Finding the biaxial strain in the (001) plane that gives KTaO3 (cubic perovskite) a chosen band gap

The question here is at which biaxial strain in the (001) plane the band gap of KTaO3 (cubic perovskite) reaches 3.727 eV, within 0.007 eV. We answer it with G0W0@LDA calculations in ABINIT. The crystal structures were relaxed beforehand with PBEsol, and these calculations start from those structures. Keep in mind that runs are possible only at -3.6, -2.4, -1.2 and 0 %, and at no other setting.

The first run is at 0 %, and it gives 3.584 eV. Starting at the edge of the available settings gave a value below what we want. Nothing lies past that edge, so the search can only continue inward, with -1.2 %. That run gives 3.637 eV. The linear estimate from the last two runs is about -3.2 %. We take -3.6 %, the nearest setting we have, which gives 3.727 eV. Close enough, so no further runs are needed.